### Matching a wanted effective electron mass within crystals that contain tantalum: a computational search

Which of 13 crystals that contain tantalum has an effective electron mass of 0.626 mₑ, within 0.040 mₑ? We calculate the effective electron mass one candidate at a time with PBE in GPAW 26.7.0.

Earlier calculations provide the following band gaps for the candidates.

| candidate | structure | band gap (eV) |
|---|---|---|
| SrYTaZnO6 | F-43m | 2.52 |
| Y2ScTaO7 | Cmmm | 3.16 |
| TaSbO5 | C2/m | 1.78 |
| TaNbO5 | Pmn2_1 | 2.19 |
| Na2TaNbO6 | P4/m | 1.94 |
| TaInSi2O8 | I-4m2 | 3.56 |
| Ta2Zn2O7 | C2/m | 3.39 |
| TaBiSe4 | I4_1/amd | 2.40 |
| Ta2O5 | C2/m | 3.18 |
| Na3Ta2AgSb2O12 | R3 | 2.07 |
| TaTlO4 | Cmc2_1 | 0.86 |
| TaGaC2 | P6_3mc | 0.63 |
| Ta3B3N8 | Pm | 0.87 |

In earlier results for crystals that contain tantalum, candidates with a larger band gap were mostly those with a larger effective electron mass. This informs which one we try next.

Starting with TaTlO4, we obtain an effective electron mass of 0.374 mₑ. The value is too low, and TaSbO5, having a larger band gap of 1.78 eV, is therefore examined. It gives 0.430 mₑ. Since the value falls short, we try Na3Ta2AgSb2O12, whose band gap is larger at 2.07 eV. It gives 0.471 mₑ. The last two results point, on a straight line, to a band gap of about 3.17 eV. The nearest remaining crystal is Y2ScTaO7, with 3.16 eV, giving 0.817 mₑ. Fitting a straight line to the last two results gives a band gap near 2.56 eV. Running SrYTaZnO6, at 2.52 eV, yields 0.792 mₑ. The value is above the target. The next candidate should have a smaller band gap. TaNbO5 has 2.19 eV, and it gives 0.607 mₑ. With this result the crystal meets the target of 0.626 mₑ, and we stop after six runs.